Calculations with PBEsol in VASP 6.6.1, one candidate at a time, are used to find which of 12 films with (010) faces has an ionisation energy of 4.84 eV, within 0.06 eV.

We start from known values. The band gap of each candidate has been calculated before, and the table shows the results.

```json
[
  {"candidate": "SnPb2TeSe2(010)", "crystal structure": "Immm", "film": "13.1 Å", "band gap (eV)": 0.3},
  {"candidate": "Zn2SeS(010)", "crystal structure": "Pmc2_1", "film": "20.2 Å", "band gap (eV)": 1.6},
  {"candidate": "AlGaPN(010)", "crystal structure": "Cm", "film": "8.7 Å", "band gap (eV)": 0.8},
  {"candidate": "AlGa2As3(010)", "crystal structure": "Imm2", "film": "18.1 Å", "band gap (eV)": 0.8},
  {"candidate": "GaAlAs2(010)", "crystal structure": "Pmc2_1", "film": "13.8 Å", "band gap (eV)": 1.2},
  {"candidate": "Ga2S3(010)", "crystal structure": "Cc", "film": "12.8 Å", "band gap (eV)": 1.7},
  {"candidate": "AlGaInP3(010)", "crystal structure": "Imm2", "film": "4.0 Å", "band gap (eV)": 1.6},
  {"candidate": "Sc3AlN4(010)", "crystal structure": "P2_1/m", "film": "4.6 Å", "band gap (eV)": 1.1},
  {"candidate": "GaInAs2(010)", "crystal structure": "Cm", "film": "8.3 Å", "band gap (eV)": 1.0},
  {"candidate": "Cd3HgTe4(010)", "crystal structure": "Cm", "film": "6.9 Å", "band gap (eV)": 1.6},
  {"candidate": "RbHfAgTe3(010)", "crystal structure": "P2_1/m", "film": "4.2 Å", "band gap (eV)": 1.4},
  {"candidate": "Al2B2PN3(010)", "crystal structure": "Cm", "film": "5.4 Å", "band gap (eV)": 1.8}
]
```

We can be guided by a trend seen before in films with (010) faces: those with a larger band gap mostly have a higher ionisation energy. A calculation for Al2B2PN3(010) comes first and yields 4.93 eV. We are above the target, so we move to Ga2S3(010), with a smaller band gap of 1.7 eV. Its result is 5.91 eV. For Ga2S3(010) the result moved the wrong way. The band gap is a useful guide but not a complete one, so we continue. We are above the target, so we move to GaInAs2(010), with a smaller band gap of 1.0 eV. Its result is 4.94 eV. Since the value is too high, we look for a smaller band gap. AlGaPN(010), at 0.8 eV, gives 4.83 eV. Since this crystal meets the target, the search is finished after four runs.